The aim is to find which of 12 crystals that contain indium has a Young's modulus of 77 GPa within 2 GPa. Calculations with PET-OMat-S in UPET 0.3.1 treat the candidates one after the other.

For each candidate, the formation energy is known from earlier calculations, as the following table shows.

| candidate | structure | formation energy (eV/atom) |
|---|---|---|
| Al5InP6 | Cm | −0.5518 |
| AlIn6As3P4 | R3m | −0.2594 |
| Ga2InSbAs2 | Imm2 | −0.2105 |
| ScInS2 | P6_3/mmc | −1.3202 |
| AlIn3P4 | P-43m | −0.3246 |
| Al2Ga3InN6 | Cm | −0.7026 |
| In2Cu | antifluorite | −0.0226 |
| InNiPdSb | Pmn2_1 | −0.2944 |
| In3Sb2P | P3m1 | −0.1050 |
| Al4In2BiAs4P | P3m1 | −0.2841 |
| AlGaInSb3 | P3m1 | −0.1123 |
| AlIn4As3P2 | R3m | −0.2616 |

The choice of candidates follows a trend seen in earlier results for crystals that contain indium. In these, a higher formation energy usually comes with a lower Young's modulus.

1. The search begins with Ga2InSbAs2, which yields 71 GPa.
2. Since the result is too low, the next candidate has a lower formation energy. AlIn6As3P4 (−0.2594 eV/atom) gives 76 GPa.

This makes it the crystal sought, and the search stops here.